## Tuning the mean nearest-neighbour distance of MgZnSe2 (R-3m) by biaxial strain in the (0001) plane

For MgZnSe2 (R-3m), the biaxial strain in the (0001) plane is sought at which the mean nearest-neighbour distance equals 2.6965 Å within a tolerance of 0.0020 Å. The mean nearest-neighbour distance is calculated with SevenNet-l3i5 using SevenNet 0.13.0. Calculations are available only at -1, 0, +1 and +2 %.

The search begins at 0 %, where the result is 2.7095 Å. The value obtained so far is too high. Since stretching a crystal usually moves its atoms apart, the next setting is -1 %, which gives 2.6974 Å. This satisfies the tolerance. The search therefore ends, having required two runs in total.